## Searching sheets that contain titanium for a target ionisation energy

Here 8 sheets that contain titanium are checked one at a time for an ionisation energy of 5.867 eV, to within 0.050 eV, using r2SCAN+D3(BJ) in the unnamed code.

Earlier calculations give the band gap for each candidate:

| candidate | form | band gap (eV) |
|---|---|---|
| TiSn3SeS7 | single layer | 0.817 |
| TiS3 | 3 layers | 0.499 |
| ZrHf2TiS8 | single layer | 0.962 |
| Hf2TiSe4S2 | single layer | 0.458 |
| Zr2TiSnN4Cl4 | single layer | 1.788 |
| HfTiSe4 | single layer | 0.187 |
| TiGeTe6 | 2 layers | 0.512 |
| HfTiSe2S2 | 2 layers | 0.332 |

For sheets that contain titanium, the band gap and the ionisation energy have mostly risen together in earlier results. So we pick candidates with that in mind. Candidate one is ZrHf2TiS8, which gives 6.575 eV. That is too high, so next is a crystal with a smaller band gap. This is Hf2TiSe4S2, at 0.458 eV, and it gives 5.861 eV. This is the crystal we were looking for, so the search stops here.